Calculations with PBE in GPAW are used to search 10 films that contain iron for one whose surface energy comes to 0.431 J/m², allowing a deviation of 0.030 J/m², with one candidate calculated at a time. Earlier calculations have already provided the mean nearest-neighbour distance for every candidate, and these values are collected below.

| candidate | crystal structure | film | mean nearest-neighbour distance (Å) |
|---|---|---|---|
| AlFe(110) | CsCl type | 6.1 Å | 2.49 |
| FeB(001) | Pnma | 4.0 Å | 1.87 |
| Fe2CoCu(110) | Pmmm | 6.2 Å | 2.49 |
| FeBC(10-10) | P6_3mc | 7.1 Å | 1.74 |
| FeCoB2(100) | Pmn2_1 | 6.0 Å | 1.93 |
| MnFe2Ni(110) | Pmmm | 4.1 Å | 2.42 |
| Fe3Co(110) | Fm-3m | 4.0 Å | 2.39 |
| AlFeCo2(110) | P4/mmm | 4.0 Å | 2.40 |
| Mn2FeGe(100) | Ama2 | 4.2 Å | 2.50 |
| FeSe(11-20) | NiAs type | 7.7 Å | 2.51 |

Previous results for films that contain iron suggest an opposing trend: where the mean nearest-neighbour distance is larger, the surface energy is mostly lower, and the search draws on this.

The search opens with FeB(001), for which the surface energy comes to 2.653 J/m².

The result is too high, so a candidate with a larger mean nearest-neighbour distance is needed, and FeSe(11-20), at 2.51 Å, gives 0.423 J/m².

It follows that this is the crystal being looked for, found after two runs.